# Films with (10-11) faces: locating a crystal by its ionisation energy

Calculations with PBEsol in GPAW 26.7.0, done one candidate at a time, were used to find which of 12 films with (10-11) faces has an ionisation energy of 4.4 eV, within 0.1 eV. The table lists the band gap for each candidate, from previous calculations.

```
candidate        crystal structure              film  band gap (eV)
Si(10-11)                 P6_3/mmc  10.3 Å, H-capped            0.7
Sc2O3(10-11)                  R-3c             4.4 Å            3.0
B6As(10-11)                   R-3m             9.7 Å            0.2
Ga2Se3(10-11)                 R-3c             8.0 Å            0.8
TiZnO3(10-11)                  R-3             8.4 Å            2.8
CaCd2Sb2(10-11)              P-3m1            14.2 Å            0.4
GeO2(10-11)                 P3_121             6.9 Å            1.7
Al2S3(10-11)                  R-3c             5.0 Å            1.9
Y2TeO6(10-11)                  R-3             4.9 Å            2.9
Ge(10-11)                 P6_3/mmc   7.7 Å, H-capped            0.9
Ge2Sn(10-11)                 P-3m1   3.4 Å, H-capped            0.8
Mg3P2(10-11)                 P-3m1            12.5 Å            1.4
```

The choice is guided by earlier results for films with (10-11) faces, where a larger band gap mostly came with a higher ionisation energy.

1. I started with Si(10-11). Result: 4.6 eV.
2. Too high, so next a crystal with a smaller band gap: CaCd2Sb2(10-11) (0.4 eV), which gives 4.4 eV.

This crystal meets the target within the tolerance. Total: two runs.